# How the shear strain ε_xy changes the shortest interatomic distance of Pt (fcc)

The target is a shortest interatomic distance of 2.785 Å for Pt (fcc). A deviation of up to 0.003 Å is acceptable. We change the shear strain ε_xy and calculate with PBE in the unnamed code. Only the following settings can be chosen for a run: 0, +0.29, +0.57, +0.86, +1.14, +1.43, +1.71 and +2 %.

First we try +0.57 %. We obtain 2.793 Å.

The target is lower than this. With only one run, the direction is unknown. So we also calculate at +0.86 %, which yields 2.785 Å. This is within the tolerance. So the search stops here.